Calculations with PBEsol in Quantum ESPRESSO are used to find the share of Al replaced by In that gives AlSiCN (P3m1) a band gap of 1.602 eV, with a tolerance of 0.090 eV. Runs are available at 0, 33.3, 66.7 and 100 % and at no intermediate or further settings.

The first calculation is done at 0 % and gives 3.261 eV. The first run used a setting at one end of the available range, and the result was too high. Only settings on one side are therefore left, and 66.7 % was run next. It gave 2.267 eV. Continuing in the same direction to 100 % gives 1.548 eV, as the previous step was too short. Since this is close enough to 1.602 eV, the search is complete.